Which of 10 crystals that contain tellurium has a maximum zone-centre phonon frequency without LO shift of 228.62 cm⁻¹, within 8.00 cm⁻¹? The maximum zone-centre phonon frequency without LO shift is calculated for one candidate at a time with SevenNet-l3i5 in SevenNet.

The following table lists the known mean atomic mass of every candidate.

```
candidate   structure  mean atomic mass (u)
MgZnHg3Te5         Cm                132.95
Mg4TeSeS2        P3m1                 45.99
MgZnCd3Te5         Cm                106.49
MoTeBr          F-43m                101.15
Ba2CoNiTe4       P4mm                112.84
InAgTeS           R3m                 95.59
SnPbTeS           R3m                121.39
Hg4Te2SeS      P4/mmm                146.07
Sc2TeO2        I4/mmm                 49.90
Li2BiSbTe4       Pmma                106.88
```

For crystals that contain tellurium, earlier results point to a trend: a higher mean atomic mass mostly comes with a lower maximum zone-centre phonon frequency without LO shift. The choice of candidates follows it.

Starting with MoTeBr, the calculation gives 302.92 cm⁻¹.

This is too high, so a crystal with a higher mean atomic mass comes next: SnPbTeS, whose mean atomic mass is 121.39 u. It gives 162.58 cm⁻¹.

From a linear estimate through the last two results, the target lies near a mean atomic mass of 111.87 u. The closest remaining candidate is Ba2CoNiTe4, at 112.84 u, which gives 154.75 cm⁻¹.

With Ba2CoNiTe4, the result moved away from the target, so factors other than the mean atomic mass play a part. The search goes on. For MgZnCd3Te5, chosen for its lower mean atomic mass of 106.49 u after a result that was too low, the calculation gives 233.08 cm⁻¹.

With this crystal found, the search is complete after four runs.